# Locating a chosen maximum zone-centre phonon frequency without LO shift among crystals of two elements

This section searches 12 crystals of two elements for a crystal with a maximum zone-centre phonon frequency without LO shift of 183 cm⁻¹, to within 7 cm⁻¹. Each candidate in turn is calculated in UPET with PET-MAD-S 1.6. The table below lists the mean atomic mass of each candidate, which is already known.

```
candidate          mean atomic mass (u)
Hf7Nb2 (P-6m2)                    159.5
Zr2Ti3 (Cm)                        65.2
Ta2S5 (Pbam)                       74.6
TiAg (P4/nmm)                      77.9
AuPd (P4/mmm)                     151.7
VO (rock salt)                     33.5
V3Pd2 (I4/mmm)                     73.1
In5Pb3 (C222)                     149.5
TaV6 (I4/mmm)                      69.5
W2Mo5 (R-3m)                      121.1
WS3 (ReO3 type)                    70.0
PdTe2 (CdI2 type)                 120.5
```

Among crystals of two elements, a higher mean atomic mass has mostly gone together with a lower maximum zone-centre phonon frequency without LO shift in earlier results, and the search makes use of this.

Calculated first, W2Mo5 has a maximum zone-centre phonon frequency without LO shift of 202 cm⁻¹. The result lies above the target. The next candidate therefore has a higher mean atomic mass, namely AuPd at 151.7 u, and gives 181 cm⁻¹. Since this falls within the tolerance, the search is complete and this crystal is the answer.